# Finding the share of Te replaced by Se that gives CdCu2SiTe4 (Aem2) a chosen longitudinal speed of sound

We seek the share of Te replaced by Se at which CdCu2SiTe4 (Aem2) has a longitudinal speed of sound of 3.628 km/s, to within 0.020 km/s, and we use PET-MAD-S 1.6 in UPET 0.3.1 to find it. The setting must come from the list 12.5, 62.5, 87.5 and 100 %, as these are the only values at which a run is possible.

At 62.5 %, the starting point, the calculation yields 3.675 km/s. We are above the target but cannot yet tell which way to move, so we calculate at 12.5 % as well. This gives 3.578 km/s. Both 12.5 % and 62.5 %, two adjacent settings, miss the tolerance, although their results enclose the target 3.628 km/s. The best available choice is 62.5 %, with 3.675 km/s. Linear interpolation between the two results gives about 38 % as the point where the target lies.